Among 14 crystals that contain lithium, one was sought whose bulk modulus came to 141.9 GPa, to within 3.0 GPa. The candidates were calculated one by one with MACE-MPA-0, using MACE. Earlier calculations had already given the formation energy for every candidate. These values are collected below.

```
candidate	formation energy (eV/atom)
Li2Ga2TeS3 (C2)	-0.91
CaLiNiP2 (I-4m2)	-0.85
Li2ScBiS4 (C2/m)	-1.25
LiInSe2 (P3m1)	-0.82
LiGdSO (P4/nmm)	-2.47
NaLiTa2O6 (R32)	-2.82
Li2MnCl4 (I4/mmm)	-1.59
LiCdAgSiS4 (I-4)	-0.72
LiTi2Ag (P4mm)	-0.04
Ca2LiGaO4 (P4/mmm)	-2.26
LiAgTe (half-Heusler)	-0.58
Li6PbO5 (I4mm)	-1.75
Li4Sc2BiSbS8 (P-1)	-1.23
Li2LuMg (Heusler)	0.07
```

For crystals that contain lithium, earlier work had found that the bulk modulus tended to be lower when the formation energy was higher. This served as a guide in choosing candidates. The first crystal calculated was Li2MnCl4. Its bulk modulus came out at 34.7 GPa. Since the result was too low, the search moved to LiGdSO, a crystal with a lower formation energy of −2.47 eV/atom. Its value was 73.0 GPa. The result fell short of the target, and a candidate with a lower formation energy was chosen, NaLiTa2O6 at −2.82 eV/atom. This gave 140.5 GPa. This crystal matched the target, and the search was complete after three runs.